The task is to find the pressure at which H4C8N (P-1) has a lattice parameter c of 8.86 Å, to within 0.01 Å. The answer is sought through HSE06+D3(BJ) calculations in VASP. Calculations are available at the following settings only: 0, 1, 2 and 3 GPa.

A first run at 0 GPa gives 9.01 Å.

It is known that pressure usually shortens the lattice parameters. With the current value too high, the appropriate next setting is therefore 2 GPa, giving 8.78 Å.

Drawing a straight line through the two latest results gives roughly 1.3 GPa. The run is made at 1 GPa, the nearest available, and returns 8.86 Å.

This falls within the tolerance of the target, so the search ends.